This search looks for a crystal with a band gap of 0.70 eV, within 0.07 eV, among 10 crystals of space group Pmc2_1 that contain nitrogen. Each candidate is calculated separately with r2SCAN as implemented in VASP. Earlier calculations give the following values of volume per atom for the candidates.

\begin{tabular}{lr}
\hline
candidate & volume per atom (Å³) \\
\hline
AlCoNO & 10.944 \\
GaInSbN & 21.275 \\
InBPN & 13.805 \\
GaBPN & 11.821 \\
AlBN2 & 8.045 \\
Ga2PN & 15.424 \\
ZnGaNO & 11.718 \\
Al2PN & 14.709 \\
ZnInNO & 13.883 \\
Zn3MoN4 & 12.480 \\
\hline
\end{tabular}

Among crystals of space group Pmc2_1 that contain nitrogen, a larger volume per atom has in earlier results mostly gone with a smaller band gap, and the choice is made accordingly.

The search begins with AlCoNO, which gives 1.03 eV. The result is too high. The next candidate therefore has a larger volume per atom: GaBPN, at 11.821 Å³, which gives 0.77 eV. The value is within the tolerance of the target, so this is the crystal that was looked for, and two runs were needed.